**CaBe2As2 (P-3m1): thickness of a film with (11-20) faces required for a given ionisation energy**

Calculations with LDA in SIESTA 5.4.2 were used to find at which thickness of a film with (11-20) faces the ionisation energy of CaBe2As2 (P-3m1) came to 4.302 eV, within 0.010 eV. At no setting other than 5.7, 7.6, 9.5 and 11.4 Å was a run possible.

Starting at 7.6 Å, the calculation returned 4.213 eV.

The result fell short of the target, but one run alone did not indicate the direction. A second run at 11.4 Å gave 4.018 eV.

The result had moved away from the target. A run on the opposite side, at 5.7 Å, gave 4.297 eV.

This was within the tolerance, and the search ended.

The runs were entered in the following table in the order in which they were performed.

```
thickness (Å)  ionisation energy (eV)
7.6                             4.213
11.4                            4.018
5.7                             4.297
```